The aim here is a volume per atom of 38.5 Å³ for CsNaPb2Br6 (P4/mmm), to within 0.2 Å³, by adjusting the pressure. Each trial is a calculation with PBEsol in GPAW 26.7.0. Only the following settings can be computed: 0, 1, 2 and 3 GPa.

A first calculation at 0 GPa yields 40.2 Å³. With the current result too high, physics offers a clear hint: pressure lowers the volume per atom. Following that hint, the search moves to 2 GPa, which gives 37.0 Å³. The last two points, joined by a straight line, suggest about 1.1 GPa. So the next run is at 1 GPa, the nearest setting, with a result of 38.5 Å³. With this, the target of 38.5 Å³ is met within the tolerance, and no further runs are needed.

Taken together, the runs described above look like this, listed in the order they were performed.

```json
[
  {"pressure (GPa)": 0, "volume per atom (Å³)": 40.2},
  {"pressure (GPa)": 2, "volume per atom (Å³)": 37.0},
  {"pressure (GPa)": 1, "volume per atom (Å³)": 38.5}
]
```